## Matching a required band gap within a set of crystals that contain arsenic

Which of 12 crystals that contain arsenic reaches a band gap of 1.51 eV, within 0.05 eV, is settled by calculation. With HSE06@PBE in GPAW, the candidates are treated one at a time. All crystal structures were first relaxed with a different method, namely PBEsol, and then used in these calculations. What we know in advance is the mean atomic mass of each candidate, shown in the table below.

| candidate | structure | mean atomic mass (u) |
|---|---|---|
| In6AsP5 | P-4m2 | 76.56 |
| AlInAs2 | P-4m2 | 72.91 |
| CdAgAsO4 | Cmcm | 51.31 |
| Al6AsP5 | C222 | 32.64 |
| LiZnAs | half-Heusler | 49.08 |
| NaSnAs | P6_3mc | 72.21 |
| Al5BAs6 | Pmm2 | 49.60 |
| AlInAsP | Cc | 61.92 |
| Mg3SbAs | P2/m | 53.92 |
| Al5GaSb5As | Pm | 74.03 |
| Al3In3As5P | Cm | 69.25 |
| Al2AsP | Cc | 39.96 |

In earlier results for crystals that contain arsenic, the crystals whose mean atomic mass is higher mostly have a band gap that is smaller. This trend guides the choice.

We begin with CdAgAsO4 and obtain 1.77 eV. The result lies above the target. We therefore turn to a crystal with a higher mean atomic mass, namely AlInAsP (61.92 u), and obtain 2.02 eV. Contrary to the rule of thumb, AlInAsP lies further from the target. Evidently the mean atomic mass is not the whole story, and we continue. Since the value is too high, the next candidate is In6AsP5, with a higher mean atomic mass of 76.56 u. Its result is 1.14 eV. Joining the last two results by a straight line, we expect the target at a mean atomic mass of about 70.40 u. Among those left, Al3In3As5P (69.25 u) is nearest and gives 1.51 eV. This crystal satisfies the search, which ends here after four runs.